This search sought the biaxial strain in the (001) plane giving MgZn3Se3S (Pm) a mean nearest-neighbour distance of 2.426 Å, within 0.001 Å. All runs used r2SCAN with VASP. Runs were possible only at -2, -1, 0, +1 and +2 %.

A first calculation at +1 % returned 2.431 Å. The value so far was too high. Since stretching a crystal usually moves its atoms apart, the next run used −1 %, which gave 2.420 Å. A straight line through the two latest runs gave about +0.1 % for the target, so the next run was at 0 %, the closest available. It gave 2.426 Å. The tolerance was met at this point, and the search for 2.426 Å was complete.